Locating a target strain normal to the plane for ZrTi6N7 (C2/m) by scanning the biaxial strain in the (001) plane

The target is a strain normal to the plane of 0.922 % (within 0.100 %) for ZrTi6N7 (C2/m). Calculations with GFN1-xTB in tblite 0.8.0 locate the required biaxial strain in the (001) plane. We considered exclusively the values -1.5, -0.75, +0.75 and +1.5 %.

Initially, at -1.5 %, the value is 1.282 %.

The value so far is too high. Since a crystal that is stretched in a plane usually gets thinner across it, the next run uses +0.75 % and gives -0.592 %.

Following a straight line through the latest pair of runs points to roughly -1.07 %. The calculation at -0.75 % returns 0.628 %.

Since neither -1.5 % nor -0.75 % gives a result within the tolerance, no setting is found, even though these neighbours bracket the target of 0.922 %. The closest is -0.75 %, at 0.628 %. By linear interpolation, the target corresponds to about -1.09 %.